We sought the strain along [0001] under uniaxial stress at which the density of ZrTa4C5 (R-3m) reaches 12.795 g/cm³, within 0.007 g/cm³, using PBEsol calculations in VASP. Only the settings 0, +0.8, +1.6 and +2.4 % are accessible in the present set of runs.

We started at +0.8 %, which gives 12.842 g/cm³. At this stage the result was too high. It is known that stretching a crystal usually lowers its density, so +2.4 % was chosen next, giving 12.747 g/cm³. The linear estimate from the last two runs is about +1.59 %. Choosing the nearest setting, +1.6 %, gives 12.795 g/cm³. No further settings were tried, as this value falls within the tolerance. The search thus required three runs.